Among 12 crystals that contain bromine, one with a maximum zone-centre phonon frequency without LO shift of 548.17 cm⁻¹, within 10.00 cm⁻¹, was searched for by calculating candidates one by one with PBE in VASP. Below, the candidates are listed together with their bulk modulus, taken from earlier calculations.

| candidate | structure | bulk modulus (GPa) |
|---|---|---|
| CsHgIBr2 | P4/mmm | 21 |
| Li4BrCl3 | Cmmm | 30 |
| Li6BrClO2 | P4/mmm | 51 |
| CuAgBr2 | P3m1 | 33 |
| Ag2BrCl | P4/mmm | 40 |
| CsRb3I2Br2 | I4/mmm | 10 |
| In3I2Br | P-6m2 | 15 |
| Pb2BrClF2 | P4mm | 35 |
| Rb3BrCl2 | P-3m1 | 15 |
| Na6BrCl5 | Cmmm | 23 |
| Na4Br3Cl | Pm-3m | 21 |
| CsRb3H2Br2 | I4/mmm | 11 |

In earlier results for crystals that contain bromine, those with a higher bulk modulus were mostly found to have a higher maximum zone-centre phonon frequency without LO shift, and the candidates were selected accordingly.

The first candidate, Ag2BrCl, gives a maximum zone-centre phonon frequency without LO shift of 141.34 cm⁻¹. Being too low, the value calls for a higher bulk modulus. For Li6BrClO2, with 51 GPa, the result is 546.22 cm⁻¹. The search among crystals stopped here, with the sought crystal identified after two runs.